The aim is to find the biaxial strain in the (10-10) plane at which the density of Al2GaSb3 (P3m1) reaches 4.63 g/cm³, within 0.01 g/cm³. This is determined by calculations with r2SCAN+D3(BJ)-ATM+SOC in the unnamed plane-wave code. The setting can take only the values 0, +0.8, +1.6 and +2.4 %, and no others are available for calculation.

Starting at 0 %, the calculation gives 4.68 g/cm³. At this stage the result was too high. It is known that stretching a crystal usually lowers its density. Accordingly, the search moved to +0.8 %, where the calculated value was 4.63 g/cm³. This result lies within the tolerance, and the search ended.